**A search over the shear strain between [001] and [110] for a target mean nearest-neighbour distance of Mn2P (I4/mcm)**

The question is this. At which shear strain between [001] and [110] does the mean nearest-neighbour distance of Mn2P (I4/mcm) reach 2.2257 Å, within 0.0010 Å? Calculations with HSE06 in the unnamed plane-wave code will answer it. Calculations are available only at the following settings: 0, +1.2, +2.4 and +3.6 %.

We begin at 0 %. The result is 2.2430 Å. The value from the first run is too high. That run used the outermost setting, so nothing lies further in that direction. We therefore turn to +2.4 %, and obtain 2.2258 Å. This is within the tolerance. No further run is needed.